The strain along [010] under uniaxial stress is sought at which the minimum direct gap of CaMgSi2O6 (C2/c) comes to 7.567 eV, within 0.006 eV. The minimum direct gap is calculated with PBE0@PBE in GPAW. Structures: relaxed with PBE before these calculations. Only the settings -1.5, -0.75, 0, +0.75 and +1.5 % are available for calculation.

Starting at 0 %: 7.537 eV.

Below the target, with no direction known from a single run. Run 2, at −0.75 %: 7.564 eV. The target is 7.567 eV, and this result is within the tolerance. Total: two runs.